This search asks which of 9 crystals of space group R3m has a band gap of 1.61 eV to within 0.06 eV. Candidates are calculated one by one with PBE, using FLEUR. Structure relaxation had been done separately, with PBEsol. We already know the mean atomic mass of all candidates. It is listed here.

\begin{tabular}{lr}
\hline
candidate & mean atomic mass (u) \\
\hline
YSc3InN5 & 41 \\
MnHgTe2 & 128 \\
B2SbP & 44 \\
NbCrSiC & 46 \\
Cd2TeSe & 108 \\
NiCu2Ag & 73 \\
MgSiN2 & 20 \\
KNbSe3 & 74 \\
KNbO3 & 36 \\
\hline
\end{tabular}

Earlier results for crystals of space group R3m show that those with a higher mean atomic mass mostly have a smaller band gap. This guides the choice of candidates.

First we calculate YSc3InN5 and obtain 0.54 eV. Since the value is too low, we move to MgSiN2, which has a lower mean atomic mass (20 u). The result is 1.60 eV. This crystal is the one we were looking for.